Finding the strain along [001] under uniaxial stress that gives Ti3NbSi2Ge2 (Pmmm) a chosen transverse strain

Below, the strain along [001] under uniaxial stress is varied for Ti3NbSi2Ge2 (Pmmm) until its transverse strain lies within 0.08 % of 0.39 %. The calculations were done in UPET 0.3.1 with PET-OMAD-S. Results can be looked up for the settings -2, -1, +1 and +2 %, but not for any intermediate setting.

The first run, at +1 %, gives −0.37 %. We know that a crystal that is stretched in one direction usually shrinks across it. With the value too low, the next run uses −2 % and gives 0.95 %. Drawing a straight line through the last two results, we expect the target at about −0.7 %. The run at −1 %, the nearest setting we can use, gives 0.41 %. With this result the target of 0.39 % is met, and the search ends.